We search for the biaxial strain in the (0001) plane that brings the strain normal to the plane of VAl3O6 (R3) to 1.429 %. The tolerance is 0.100 %. All runs use PET-OMat-S+D3(BJ) in UPET 0.3.1. We can run at -2, -1, +1 and +2 %. No other settings are possible.

The first run, at +1 %, gives -0.651 %.

So far the result is too low. Since a crystal that is stretched in a plane usually gets thinner across it, the next run uses -2 %. The result is 1.359 %.

This falls within the tolerance of the target value, 1.429 %. The search ends after two runs.